**Searching films that contain iridium for a given density of states near the Fermi level**

Consider 14 films that contain iridium. Using PBEsol in Quantum ESPRESSO, we calculate the density of states near the Fermi level candidate by candidate until one reaches 0.97 states/eV per atom within 0.04 states/eV per atom. Earlier calculations give the mean nearest-neighbour distance of each candidate, as listed in the table below.

```
candidate        crystal structure                     film  mean nearest-neighbour distance (Å)
IrRuO4(010)                      –   10 Å, O at the surface                               1.9366
IrRu3(100)                    Imm2                    5.4 Å                               2.5262
IrRu(0001)                       –   8 Å, Ir at the surface                               2.6131
PtIr(010)                        –   8 Å, Ir at the surface                               2.6533
Rh2Ir3W5(100)                    –  11 Å, Rh at the surface                               2.6513
Pd3Ir(010)                  P2_1/m                    5.8 Å                               2.6320
PtIrSi2(010)                P2_1/m                    5.3 Å                               2.3500
IrGe(010)                     Pnma                    5.3 Å                               2.4238
IrO2(100)                   rutile                    6.7 Å                               1.9471
IrWO4(100)                 P-42_1m                    6.9 Å                               1.8946
IrRu2(0001)              CdI2 type                    6.6 Å                               2.6360
Ni2Ir3W5(100)                    –  11 Å, Ni at the surface                               2.6181
AlIr(110)                CsCl type                   19.0 Å                               2.5430
ZrIr2MoSi2(100)             Pmn2_1                    3.8 Å                               2.4746
```

Earlier results give a useful hint here. For films that contain iridium, a larger mean nearest-neighbour distance mostly goes together with a higher density of states near the Fermi level, so we can use the mean nearest-neighbour distance of each candidate to guide the choice.

The search opens with IrGe(010), whose density of states near the Fermi level is 0.44 states/eV per atom. We are below the target and therefore move to a larger mean nearest-neighbour distance. For PtIr(010), at 2.6533 Å, we find 1.36 states/eV per atom. From a linear estimate through the last two results, the target should lie at a mean nearest-neighbour distance near 2.5560 Å. Of the candidates still open, AlIr(110) at 2.5430 Å is nearest. It gives 0.24 states/eV per atom. A straight line through the last two results puts the target at a mean nearest-neighbour distance of about 2.6149 Å. Of the candidates left, IrRu(0001) comes nearest with 2.6131 Å, and it gives 0.90 states/eV per atom. If the last two results are joined by a straight line, the target falls at a mean nearest-neighbour distance of about 2.6205 Å. The remaining candidate closest to this is Ni2Ir3W5(100), with 2.6181 Å, and we find 0.78 states/eV per atom. With Ni2Ir3W5(100) the value moved the wrong way, which shows that the mean nearest-neighbour distance is not the only thing that matters. We carry on. Since the result is too low, we choose IrRu2(0001), whose mean nearest-neighbour distance of 2.6360 Å is larger. The calculation gives 1.00 states/eV per atom. The result meets the condition, so this is the crystal sought, found after six runs.